The question addressed was at what number of layers the band gap of WSeS (R3m) would be 1.121 eV, with a tolerance of 0.080 eV. It was answered by a series of LDA calculations in SIESTA 5.4.2. Before these calculations, the structures were relaxed with PBE+D3(BJ). Only the settings 1, 2, 3 and 4 layers were accessible to the calculations.

The first run, at 4 layers, gave 0.188 eV.

Since the first run already lay at an end of the range and fell below the target, the remaining choices lay on a single side. The search moved to 3 layers, where the result was 0.644 eV.

The direction of the last step was correct, but the target had not yet been reached. A run at 1 layer gave 1.838 eV.

With the target enclosed by the runs at 1 layer and 3 layers, the next calculation was carried out at 2 layers and yielded 1.108 eV.

This value satisfied the tolerance set for the target, and the search finished after four runs in total.